### A search of crystals of space group P3m1 for a given formation energy

Exercise: which of 11 crystals of space group P3m1 has a formation energy of -1.18 eV/atom, within 0.04 eV/atom? The formation energy is calculated one candidate at a time with PBE+D4 in VASP. The mean atomic mass is already known for each candidate:

```
candidate,mean atomic mass (u)
Sb6Te5Se,120.6
Zn2BrCl3,52.8
Ga3InTe4,104.3
BiSb5Te5Se,127.9
Ga3InSe4,80.0
Cd2BrCl3,68.5
MgHgS2,72.3
Ga3InS4,56.5
BiTeI,154.5
CdHgS2,94.3
Cu2SbI,93.9
```

Among crystals of space group P3m1, a higher mean atomic mass mostly goes with a higher formation energy, according to earlier results. The search uses this rule.

We begin with CdHgS2 and obtain -0.44 eV/atom. The result exceeds the target. We therefore choose Zn2BrCl3, whose mean atomic mass is lower (52.8 u), and obtain -1.16 eV/atom. Since this agrees with the target -1.18 eV/atom, the crystal sought has been found.